Finding the biaxial strain in the (100) plane at which IrWO6 (P4/mmm) reaches a target density

I looked for the biaxial strain in the (100) plane that brings the density of IrWO6 (P4/mmm) to 7.30 g/cm³, within 0.01 g/cm³, using PBE in CP2K and trying one setting after another. I should add that I can only run the calculations at -1, -0.5, 0, +0.5 and +1 % and at nothing in between.

The first setting was 0 %, with a result of 7.25 g/cm³. The value so far was too low, and since stretching a crystal usually lowers its density, the next setting had to lie on the side that corrects this. I chose -1 %, which gave 7.34 g/cm³. A linear estimate from the last two runs gives roughly -0.56 %, and since -0.5 % is the nearest available setting, I ran that and obtained 7.30 g/cm³. Since this lies within the tolerance, the search was complete after three runs.

The runs I mentioned are gathered in the following table, in the same order as I ran them.

```
strain (%)	density (g/cm³)
0	7.25
-1	7.34
-0.5	7.30
```